Finding the pressure that gives Si2GeSnO8 (P3) a chosen mean nearest-neighbour distance

Here the task is to find the pressure that brings the mean nearest-neighbour distance of Si2GeSnO8 (P3) to 1.6785 Å, with a tolerance of 0.0010 Å. The runs are done with PBE in VASP. I can only run the calculation at 0, 2, 4, 6 and 8 GPa, so I will restrict the search to these settings.

Starting at 6 GPa, I find 1.6829 Å. The current result is too high. I use the fact that pressure usually brings the atoms closer together, so 8 GPa is the natural next step. It gives 1.6783 Å. That meets the target 1.6785 Å within the tolerance, and I stop.